Search among crystals that contain ruthenium for a set density

Target: a density of 15.2 g/cm³, within 0.2 g/cm³, for one of 11 crystals that contain ruthenium. Calculations are done one at a time with PET-OMat-S in UPET.

Listed below is the mean atomic mass of every candidate, known in advance.

| candidate | structure | mean atomic mass (u) |
|---|---|---|
| LiLaRu2O6 | P4/mmm | 44.4 |
| AlGaCo2Cu2Ru2 | P4mm | 68.0 |
| Al3Ru3W2 | P-6m2 | 94.0 |
| NiPd2RuGe2 | P-6m2 | 86.3 |
| PtRu2 | P-62m | 132.4 |
| CoNiRhRu | Pc | 80.4 |
| Ti2TaRu3Ge3 | Amm2 | 88.6 |
| Nb2Co3Ru3 | P-4m2 | 83.2 |
| GdRu2Si2 | I4/mmm | 83.1 |
| RhRu | P2/m | 102.0 |
| Al4Ni3Ru | P4/mmm | 48.1 |

Guide for the choice: in earlier results for crystals that contain ruthenium, mean atomic mass and density mostly rise together. Starting with RhRu, the density comes out at 12.2 g/cm³. The result is below target. Next comes PtRu2, whose mean atomic mass is higher at 132.4 u, and it gives 15.3 g/cm³. This crystal fits the target, and the search ends after two runs.